The question was at which pressure the shortest interatomic distance of Pb (fcc) reaches 3.39 Å, within 0.02 Å. We answered it with PBEsol calculations in the unnamed plane-wave code. Runs were only possible at -2, -1, 0, 0.9, 2.1, 4.5, 9, 15, 22.5 and 30 GPa.

At 9 GPa, the first calculation gave 3.33 Å. Because pressure usually brings the atoms closer together and the last result was too low, the next setting followed directly: 4.5 GPa. Its run gave 3.40 Å. That result met the target of 3.39 Å, and no further runs were made. Between the runs, interpolation placed exactly 3.39 Å at about 5.143 GPa.